I look among 10 crystals of space group P3m1 that contain oxygen for one with a minimum direct gap of 4.01 eV, to within 0.10 eV. Each candidate is calculated in turn with PBEsol in CP2K. The geometries come from an earlier relaxation with PBE. The mean atomic mass is already known for every candidate:

```
candidate	mean atomic mass (u)
Ba2SrZr2SnO9	53.8
MgZnO2	30.4
La2LuYO6	63.8
LaScO3	46.4
WMoTeO9	45.9
LaLuO3	72.4
LaAlO3	42.8
LaYO3	55.2
MgZn5O6	37.3
Ca2MgCdO4	35.1
```

In earlier results for crystals of space group P3m1 that contain oxygen, mean atomic masses and minimum direct gaps mostly rise together, a higher mean atomic mass with a larger minimum direct gap. That guides which candidate I try.

I start with LaScO3: 3.58 eV. Since the value is too low, I pick Ba2SrZr2SnO9, whose mean atomic mass is higher at 53.8 u. Result: 3.99 eV. This is the crystal I was looking for, and the search ends after two runs.